Among 16 crystals that contain fluorine, a crystal is sought whose minimum direct gap lies within 0.300 eV of 9.706 eV. The minimum direct gap is obtained candidate by candidate from HSE06 calculations in VASP. Prior to these calculations, the crystal structures had been relaxed with r2SCAN.

The mean atomic mass of each candidate is already known and is listed in the following table.

| candidate | mean atomic mass (u) |
|---|---|
| Tl2SnF6 (Fm-3m) | 71.3 |
| K2SnF6 (Fm-3m) | 34.5 |
| CsCdF3 (cubic perovskite) | 60.5 |
| Na3YF6 (P2_1/c) | 27.2 |
| ScZn2Se3F (P-6m2) | 61.7 |
| GaSnF5 (Immm) | 40.5 |
| FeSbO2F2 (C2/c) | 41.3 |
| CoF2 (P4_2/mnm) | 32.3 |
| BiF3 (Fm-3m) | 66.5 |
| BaMnSbF (P4/nmm) | 83.3 |
| Cs2PtH3F3 (Fmm2) | 57.9 |
| Sc2In2As3F3 (C2) | 60.1 |
| BaScGeF (P4/nmm) | 68.5 |
| BaCdPF (P4/nmm) | 74.9 |
| Sr2Au2SeSF2 (P4mm) | 89.8 |
| CaF2 (fluorite) | 26.0 |

Earlier results for crystals that contain fluorine show that those with a higher mean atomic mass mostly have a smaller minimum direct gap, and this guides the choice of candidates.

1. The first candidate is Tl2SnF6, whose minimum direct gap comes out as 5.650 eV.
2. As the value is too low, the search moved to a lower mean atomic mass, taking FeSbO2F2 (41.3 u). The outcome was 2.318 eV.
3. Contrary to the guiding tendency, FeSbO2F2 led away from the target, which suggests that factors other than mean atomic mass play a part. Further candidates are examined below. Since the value falls short of the target, the next candidate was chosen with a lower mean atomic mass. This is CaF2, at 26.0 u, and the result was 9.673 eV.

This identifies the crystal sought, and no further candidates need to be examined.